**Selecting crystals that contain germanium by minimum direct gap**

Among 13 crystals that contain germanium, the one sought has a minimum direct gap of 2.655 eV, allowing 0.200 eV. Its minimum direct gap is obtained candidate by candidate with rSCAN in VASP 6.6.1. The geometries used here come from an earlier relaxation with PBE.

The table lists the candidates with their known mean atomic masses.

<table>
<tr><th>candidate</th><th>structure</th><th>mean atomic mass (u)</th></tr>
<tr><td>GeSn2Te2Se</td><td>P3m1</td><td>107</td></tr>
<tr><td>ZrHf2GeO8</td><td>Pmm2</td><td>54</td></tr>
<tr><td>ZrHfGe2O8</td><td>I-4</td><td>45</td></tr>
<tr><td>Si5GeN8</td><td>R-3m</td><td>23</td></tr>
<tr><td>Si5Ge2</td><td>Imma</td><td>41</td></tr>
<tr><td>MgGeO2</td><td>Cmc2_1</td><td>32</td></tr>
<tr><td>SiGeO4</td><td>F-43m</td><td>27</td></tr>
<tr><td>Si3Ge3N8</td><td>R-3m</td><td>30</td></tr>
<tr><td>ZnGeO2</td><td>Cmc2_1</td><td>43</td></tr>
<tr><td>HfGe2SnO8</td><td>I-4</td><td>48</td></tr>
<tr><td>SiGeO4</td><td>P6_3</td><td>27</td></tr>
<tr><td>Zn3GeTeSe2S</td><td>Pm</td><td>73</td></tr>
<tr><td>SiGe</td><td>R3m</td><td>50</td></tr>
</table>

Among crystals that contain germanium, a higher mean atomic mass has mostly gone with a smaller minimum direct gap in earlier results, and the search uses this to choose.

ZrHf2GeO8 comes first. Its minimum direct gap is 1.414 eV. Since the result falls short of the target, MgGeO2 follows, its mean atomic mass being lower at 32 u. The result is 2.793 eV. Here the crystal that was looked for is found, and no further candidates are needed.